Looking through crystals of three elements for a given transverse speed of sound

Among 15 crystals of three elements, we want the one that reaches a transverse speed of sound of 2.34 km/s, within 0.10 km/s. We compute the transverse speed of sound with SevenNet-0 in SevenNet, one crystal after another.

The table gives the mean atomic mass of each candidate, which we know from the start:

\begin{tabular}{lrr}
\hline
candidate & structure & mean atomic mass (u) \\
\hline
KPdF3 & cubic perovskite & 40.50 \\
TiTaW2 & P4mm & 149.12 \\
ZnCdO2 & P-4m2 & 52.45 \\
CdPb3S4 & Pmmm & 107.78 \\
AuPd5Sn2 & Amm2 & 120.81 \\
NaInF4 & R-3m & 35.63 \\
TaNbN2 & P3m1 & 75.47 \\
LaNbGe3 & P6\_3/mmc & 89.94 \\
VMoSi4 & C2/m & 43.21 \\
Al4SnO8 & C2/m & 27.28 \\
TiMoC & P3m1 & 51.94 \\
YZrHf2 & Pmm2 & 134.28 \\
K2CaH4 & I4/mmm & 17.47 \\
NiRuSn8 & I-4c2 & 110.94 \\
Al5NiCu4 & C2/m & 44.78 \\
\hline
\end{tabular}

Here the mean atomic mass helps us. For crystals of three elements, earlier results show that a higher mean atomic mass mostly means a lower transverse speed of sound, so we pick candidates accordingly.

First up is LaNbGe3. It comes out at 1.99 km/s. That lands too low. We choose TaNbN2, which has a lower mean atomic mass of 75.47 u, and get 2.27 km/s. That matches what we want, so this crystal is our answer.